Which of 13 crystals of space group Pna2_1 has a minimum direct gap of 3.3 eV, within 0.2 eV? The minimum direct gap was calculated for one candidate at a time with PBE in VASP 6.6.1.

Earlier calculations provide the formation energy for every candidate, as given in the following table.

```
candidate  formation energy (eV/atom)
LiP5                            -0.22
CdP2                            -0.15
GaInN2                          -0.17
CdSb2                           -0.02
CdAs2                           -0.09
MgSiN2                          -1.19
LiGaO2                          -2.04
InAlN2                          -0.64
GaCuO2                          -1.18
InCuO2                          -0.92
Al2O3                           -3.00
BeSiN2                          -1.23
ScGaN2                          -1.02
```

In earlier results for crystals of space group Pna2_1, crystals with a higher formation energy have mostly shown a smaller minimum direct gap. This observation is used to choose among the candidates.

For GaCuO2, the first candidate, the calculated minimum direct gap is 0.2 eV. To raise the result, a candidate with a lower formation energy is needed. Al2O3, at -3.00 eV/atom, gives 4.8 eV. As the result exceeds the target, the search moves to a higher formation energy. The next candidate, LiGaO2 (-2.04 eV/atom), yields 3.2 eV. This crystal meets the target within the tolerance and is the one sought.